Using PBE in VASP, we compute the volume per atom of 10 crystals that contain titanium one by one until a candidate reaches 19.3 Å³ within 0.6 Å³. We list the known mean atomic mass of the candidates below.

```
candidate,mean atomic mass (u)
Ti2NO (P4/mmm),31
Ti4Ru (Im-3m),59
TiO (P4/mmm),32
CaTi (P4/mmm),44
MgTi2N3 (P-3m1),27
Ti2Si3 (P-3m1),36
TiAs3 (P6_3/mmc),68
TiSnS4 (P1),49
Ti4RuC (P4/nmm),51
Ti3B (I4/mmm),39
```

Among crystals that contain titanium, earlier results indicate that the mean atomic mass and the volume per atom mostly rise together, with a higher mean atomic mass pointing to a larger volume per atom. This guides the search. The first candidate is Ti3B, whose volume per atom comes out at 13.7 Å³. This is too low, so we turn to a crystal with a higher mean atomic mass: Ti4RuC, with a mean atomic mass of 51 u, gives 14.2 Å³. To bring the value up, we move to Ti4Ru, which has a higher mean atomic mass (59 u). Its result is 19.7 Å³. This crystal is therefore the one we look for, and the search ends.